Finding the strain along [110] under uniaxial stress that gives Hf4SiGeSn2O16 (P-4m2) a chosen transverse strain

The transverse strain of Hf4SiGeSn2O16 (P-4m2) is to be brought to 0.596 %, within 0.060 %, by choosing the strain along [110] under uniaxial stress. SevenNet-l3i5 calculations in SevenNet are used. The possible settings are -1.6, -0.8, +0.8 and +1.6 %. Values between them were not calculated.

The first run is made at +0.8 %. The result is −0.303 %.

The result so far was too low. Since a crystal that is stretched in one direction usually shrinks across it, the next run used −0.8 %. It gave 0.302 %.

By a linear estimate, the target lies at about −1.58 %. The run is made at −1.6 %, the nearest possible setting. It yields 0.604 %.

The result lies within the tolerance. No further runs were needed.